We search 9 crystals that contain lithium for one with a band gap of 1.583 eV, within 0.100 eV. Each candidate is calculated in turn with r2SCAN in VASP 6.6.1. The table below lists the formation energy of each candidate, taken from earlier calculations.

```
candidate           formation energy (eV/atom)
Li3MgTl4 (P-4m2)                       -0.1117
LiLaHfTiO6 (F-43m)                     -3.3822
Li2GeSe3 (Imm2)                        -0.9045
LiGa2Ge (Heusler)                       0.0513
Sr4Ca2Li3Pt3 (P1)                      -0.5329
NaLiSn4Cl10 (I422)                     -1.2879
Li2AgAu (Heusler)                      -0.3794
RbLi2Sb (Heusler)                      -0.5513
Li2ZnSnS4 (I-4)                        -1.0694
```

In earlier results for crystals that contain lithium, a higher formation energy usually came with a smaller band gap. The search makes use of this.

We start with Li3MgTl4, which gives 0.000 eV.

That falls short. A crystal with a lower formation energy is next, namely NaLiSn4Cl10 at -1.2879 eV/atom, giving 3.140 eV.

A linear estimate from the last two results places the target near a formation energy of -0.7047 eV/atom. The closest remaining candidate is RbLi2Sb, with -0.5513 eV/atom. It gives 1.616 eV.

So this is the crystal that matches the target of 1.583 eV, and the search ends.